This search covers 11 crystals of space group C2/c that contain sulfur. We seek a formation energy of -1.13 eV/atom within 0.04 eV/atom. Each candidate is calculated in turn with PBE in VASP.

The table lists the mean atomic mass of each candidate, which is already known.

| candidate | mean atomic mass (u) |
|---|---|
| AuSbS2 | 95.71 |
| KNiS2 | 40.48 |
| Li6Hf2S7 | 41.54 |
| KMnS2 | 39.54 |
| KCoS2 | 40.54 |
| HfSnS4 | 70.91 |
| CuSbS2 | 62.36 |
| Sn3SeS2 | 83.20 |
| AgSbS2 | 73.44 |
| Zr2TiSnS8 | 50.46 |
| NiH2SO5 | 19.20 |

This trend holds for crystals of space group C2/c that contain sulfur in earlier results: a higher mean atomic mass mostly means a higher formation energy. It guides the next choice. A first calculation, for Li6Hf2S7, gives -1.45 eV/atom. Since the value is too low, we try CuSbS2. Its mean atomic mass of 62.36 u is higher. The result is -0.22 eV/atom. The last two results suggest, by a linear estimate, a mean atomic mass of about 46.96 u. Zr2TiSnS8 is closest among those left, at 50.46 u. It yields -1.13 eV/atom. The result for Zr2TiSnS8 is -1.13 eV/atom, within the tolerance. The search needed three runs.